Finding the pressure that gives Zn2PH (P-6m2) a chosen lattice parameter c

Using r2SCAN in VASP, we search for the pressure at which the lattice parameter c of Zn2PH (P-6m2) comes to 4.6051 Å, allowing a deviation of 0.0060 Å. We can run the calculation only at 0, 2, 4 and 6 GPa.

The first run, at 0 GPa, gives 4.6501 Å.
So far the value is too high. Given that pressure usually shortens the lattice parameters, the search turns to 2 GPa, where the calculation yields 4.6175 Å.
We continue in the same direction, since the last step does not go far enough, and run at 4 GPa. This gives 4.5877 Å.
The target 4.6051 Å falls between the results for 2 GPa and 4 GPa, which neighbour each other among the settings. Since neither result lies within the tolerance, the search ends with 2 GPa as the closest setting, at 4.6175 Å. A straight line between the two results reaches the target near 2.8 GPa.

For reference, the next table gathers all of these runs in the sequence in which they were performed.

| pressure (GPa) | c (Å) |
|---|---|
| 0 | 4.6501 |
| 2 | 4.6175 |
| 4 | 4.5877 |